## The pressure that gives TiNbSiGe (Pmmm) a chosen mean nearest-neighbour distance

Task: find the pressure at which the mean nearest-neighbour distance of TiNbSiGe (Pmmm) reaches 2.59 Å, within 0.01 Å. Calculations with PBE in Quantum ESPRESSO 7.5 answer this. The available settings are 0, 2.5, 5 and 10 GPa, and nothing in between can be run.

Starting at 5 GPa yields 2.61 Å. The value so far is too high. Since pressure usually brings the atoms closer together, the next setting is 10 GPa. It gives 2.59 Å. That is within the tolerance of the target, so the search ends.